Searching over share of In replaced by Ga for a target mean nearest-neighbour distance in InTe (single layer)

The task is to find the share of In replaced by Ga at which InTe (single layer) has a mean nearest-neighbour distance of 2.5592 Å. A result within 0.0100 Å counts. We use r2SCAN in the unnamed plane-wave code. Runs are possible at 0, 25, 50, 75 and 100 %, and at no other setting.

Our starting point is 0 %. There the value is 2.8226 Å.

The first run sat at the edge of the available settings. Its result was too high, so every remaining candidate lies on one side. We try 50 % and get 2.6467 Å.

A linear estimate from the last two runs puts the target near 75 %. We take the closest setting we have, 75 %. The result is 2.6014 Å.

Draw a straight line through the last two runs. It reaches the target at about 98 %. The nearest available setting is 100 %. It gives 2.5533 Å.

This is within the tolerance, and the search ends. In total we made four runs.